The question was at which biaxial strain in the (001) plane the density of Al5GaAs6 (Pmm2) comes to 3.973 g/cm³, within 0.009 g/cm³. I answered it by calculations with LDA in GPAW. As it stands, we can compute results at -1.2, 0, +1.2 and +2.4 % and at no other settings.

At 0 %, the first calculation gave 4.046 g/cm³.

With the result too high, I relied on the fact that stretching a crystal usually lowers its density. That points towards +1.2 %, which gave 4.000 g/cm³.

A linear estimate from the last two runs places the target at about +1.9 %. I ran the nearest available setting, +2.4 %, and obtained 3.957 g/cm³.

The search ends without a suitable setting. Between the neighbouring settings +1.2 % and +2.4 %, the results enclose 3.973 g/cm³, yet both fall outside the tolerance. The nearest is +2.4 %, at 3.957 g/cm³, and linear interpolation places the target at roughly +2.0 %.